At which strain along [001] under uniaxial stress does the volume per atom of Ge2Sb2Te5 (Cm) reach 32.846 Å³, within 0.030 Å³? MACE-MPA-0 calculations in MACE 0.3.16 answer this. The answer is limited to the computed settings, which are 0, +1, +2 and +3 %.

A first calculation at 0 % yields 32.477 Å³.

So far the value is too low. It is known that stretching a crystal usually gives it more volume. Accordingly +2 % is tried next and yields 32.843 Å³. This is within the tolerance of the target, and the search ends after two runs.